This search looks among 12 crystals with the zinc-blende structure for a band gap of 0.912 eV within 0.100 eV. Each candidate is calculated in turn with MS-PBEl in VASP 6.6.1.

For all candidates the mean atomic mass is known in advance, as the table shows.

| candidate | mean atomic mass (u) |
|---|---|
| CdTe | 120.0 |
| GaP | 50.3 |
| GaSb | 95.7 |
| InN | 64.4 |
| BAs | 42.9 |
| ZnS | 48.7 |
| HgSe | 139.8 |
| BeS | 20.5 |
| MnTe | 91.3 |
| BeO | 12.5 |
| HgS | 116.3 |
| HgTe | 164.1 |

For crystals with the zinc-blende structure, earlier results indicate that band gap mostly falls where mean atomic mass is higher. The search uses this to pick candidates. A first calculation on HgSe yields 0.000 eV. Too low. Next is CdTe, whose mean atomic mass of 120.0 u is lower, with a result of 0.866 eV. The search is complete after two runs, since this crystal meets the target.